## Picking a candidate from crystals that contain sulfur by mean nearest-neighbour distance

Which of these 14 crystals that contain sulfur has a mean nearest-neighbour distance of 2.7306 Å, to within 0.0300 Å? We find out by calculating candidates one after another with PBEsol in Quantum ESPRESSO 7.5. We already have the mean atomic mass for all candidates, as shown in the table.

| candidate | structure | mean atomic mass (u) |
|---|---|---|
| CdPb3S4 | R-3m | 108 |
| Mg4TeS3 | Cm | 40 |
| Rb2S | Pnma | 68 |
| ZnSnPbS3 | P3m1 | 81 |
| MgHg2SeS2 | P3m1 | 95 |
| Hg4SeS3 | P-43m | 122 |
| Cd6Te5S | P-4m2 | 112 |
| Be4CdSe3S2 | I-4m2 | 45 |
| NaBiS2 | I4_1/amd | 74 |
| Cd10Hg2Te10SeS | P1 | 121 |
| Ag4SO | P-43m | 80 |
| MgZnCdS3 | C222_1 | 50 |
| Nb2AlCoS2 | Pm | 56 |
| Cu2SeSO8 | Amm2 | 31 |

Among crystals that contain sulfur, those with a higher mean atomic mass mostly have a larger mean nearest-neighbour distance as well, judging by earlier results. That shapes which candidate we try. Our first run is on Be4CdSe3S2, which gives 2.2117 Å. Below target, so on to ZnSnPbS3, where the mean atomic mass is higher (81 u). It gives 2.6871 Å. The result is below target, so a higher mean atomic mass is called for. MgHg2SeS2 has 95 u and comes out at 2.5301 Å. Against the rule of thumb, MgHg2SeS2 ends up further from the target. Mean atomic mass is only part of the picture, so the search goes on. Since the value is too low, we try Cd6Te5S, which has a higher mean atomic mass of 112 u. Result: 2.7511 Å. That matches the target of 2.7306 Å, and the search ends with this crystal.